### Selecting among crystals of space group Imm2 that contain tin by their density

This page records a search among 12 crystals of space group Imm2 that contain tin for a density of 5.4 g/cm³ (tolerance 0.1 g/cm³). Each candidate was calculated individually with PET-MAD-S 1.6 as implemented in UPET 0.3.1. The known mean atomic masses of the candidates are as follows.

```
candidate   mean atomic mass (u)
Si2Ge3Sn                    65.5
Si7GeSn2                    50.7
GeSn5C4                     71.4
Si2Sn                       58.3
Si4SnC5                     29.1
Ge4Sn                       81.8
Be4SnSe4S                   50.3
Mg6SiGeSn                   40.6
SrSn2PbSe6                 100.6
Ge9Sn                       77.2
CsRbSnI5Br                 116.8
Si3GeSn2                    65.7
```

The selection is guided by earlier results for crystals of space group Imm2 that contain tin: in these, a higher mean atomic mass mostly goes with a higher density.

A first calculation on Si4SnC5 yields 4.2 g/cm³. The next candidate is Si2Sn, selected for its higher mean atomic mass of 58.3 u, since the previous value was too low. Its result is 3.9 g/cm³. Contrary to the rule of thumb, the result for Si2Sn moved away from the target, so the mean atomic mass is evidently not the only factor. The search continues. To raise the result, a candidate with a higher mean atomic mass is needed. SrSn2PbSe6, at 100.6 u, gives 5.9 g/cm³. The last two results define a straight line. It reaches the target at a mean atomic mass of about 90.0 u. Among those left, Ge4Sn is closest, at 81.8 u, and gives 5.4 g/cm³. Since the value is within the tolerance, this crystal is identified as the one sought, and no further candidates need to be examined.